## Searching crystals of space group P321 for a wanted band gap

We search 9 crystals of space group P321 for one whose band gap equals 3.50 eV within 0.10 eV. Each candidate in turn gets a calculation with PBE in GPAW. We know the mean nearest-neighbour distance of each candidate from earlier calculations, and the table shows these values.

```
candidate       mean nearest-neighbour distance (Å)
NaScAg2AsP                                     2.69
SnSiO4                                         1.76
TiSiO4                                         1.71
SiGeO4                                         1.69
Na3Sc3Ag6As4P2                                 2.69
Hg3WPb3Sb2O14                                  2.01
ZrSiO4                                         1.77
Cd3WPb3Sb2O14                                  2.00
Zn3WPb3Sb2O14                                  1.98
```

Earlier results for crystals of space group P321 show that those with a larger mean nearest-neighbour distance mostly have a smaller band gap, and this guides the choice of the next candidate. We begin with SnSiO4 and obtain 2.23 eV. This is too low, so the next candidate has a smaller mean nearest-neighbour distance: SiGeO4, with 1.69 Å. It gives 3.47 eV. With this result, the search has found the crystal it needs.